Which of 9 crystals of three elements has a longitudinal speed of sound of 4.486 km/s, within 0.200 km/s, is settled here by calculating the candidates one after another with PET-MAD-S 1.6 in UPET.

Already known for all candidates, the mean atomic mass is collected in the table below.

| candidate | structure | mean atomic mass (u) |
|---|---|---|
| Hg4Te3S | P-4m2 | 152.15 |
| Ga5P4N | Imm2 | 48.65 |
| NbSi3C4 | P3m1 | 28.15 |
| SrCaH4 | Pmc2_1 | 21.96 |
| Ti8Si7Ge | Fmmm | 40.76 |
| AlGa4N5 | R-3m | 37.59 |
| KTlCl2 | P-3m1 | 78.59 |
| HfNF | P-1 | 70.50 |
| KClF2 | R-3m | 28.14 |

Within crystals of three elements, earlier results show that the longitudinal speed of sound is mostly lower where the mean atomic mass is higher. This tendency guides the selection. The first candidate is Ga5P4N, with a longitudinal speed of sound of 6.162 km/s. Since the value is too high, a crystal with a higher mean atomic mass is chosen next. This is KTlCl2, with 78.59 u, and it gives 2.829 km/s. A straight line through the last two results puts the target at a mean atomic mass of about 63.71 u. Of the candidates left, HfNF comes nearest at 70.50 u, and it gives 4.524 km/s. Here the tolerance is met, and this crystal is the one that was looked for.